# Matching a wanted density of states near the Fermi level across crystals that contain aluminium

Among 13 crystals that contain aluminium, we look for one with a density of states near the Fermi level of 0.209 states/eV per atom, to within 0.040 states/eV per atom. Candidates are calculated one after another with MS2 in GPAW. The crystal structures had been relaxed with r2SCAN before these calculations. Each candidate comes with its mean atomic mass, which is already known:

```
candidate     structure  mean atomic mass (u)
MgAlIr2         Heusler                108.93
AlMoB              Cmcm                 44.58
CaAl6             Pm-3m                 28.85
TiTaAl6          P4/mmm                 48.84
AlIr3        Cu3Au type                150.91
TaAlCo6           P-6m2                 70.19
AlCuAg             P3m1                 66.13
Nb6AlGa            Pm-3                 81.77
LiAl2Rh         Heusler                 40.95
NaAlGe           P4/nmm                 40.87
AlP           NiAs type                 28.98
TiAl6Mo            C2/m                 38.21
Al2Au      antifluorite                 83.64
```

For crystals that contain aluminium, earlier results link mean atomic mass and density of states near the Fermi level: where the mean atomic mass is higher, the density of states near the Fermi level is mostly higher. This trend guides the choice.

We start with TaAlCo6 and obtain 0.695 states/eV per atom. This is too high, so the next candidate has a lower mean atomic mass: AlP, at 28.98 u. It gives 0.124 states/eV per atom. The linear estimate from the last two results places the target near a mean atomic mass of 35.11 u. The closest candidate left is TiAl6Mo (38.21 u), which yields 0.204 states/eV per atom. The match is within the tolerance, so the search over crystals is complete.